Candidates from 11 crystals of three elements are calculated one by one with vdW-DF-cx in SIESTA 5.4.2 until one has a transverse speed of sound of 3.2 km/s within 0.1 km/s. Known values of mean atomic mass for the candidates are given below.

```
candidate              mean atomic mass (u)
HfPtSi (half-Heusler)                133.89
RbCdSb (P4/nmm)                      106.55
Sn2SeS (R-3m)                         87.11
Ca3PbO (Pm-3m)                        68.69
Cd4Te3Se (P-43m)                     113.93
LiIn2Pt (Heusler)                    107.92
Sr3PbO (Pm-3m)                        97.21
ScInN2 (R-3m)                         46.95
HfTiO4 (I4_1md)                       48.39
CaMgGe (half-Heusler)                 45.67
In2CdTe4 (I-4)                       121.78
```

Among crystals of three elements, a higher mean atomic mass has mostly gone with a lower transverse speed of sound in earlier results. The choice is guided by this.

1. We start with HfTiO4, whose transverse speed of sound comes out as 3.7 km/s.
2. Being too high, the result calls for a higher mean atomic mass. Ca3PbO, with 68.69 u, gives 3.1 km/s.

The search therefore ends here, with this crystal as the one sought.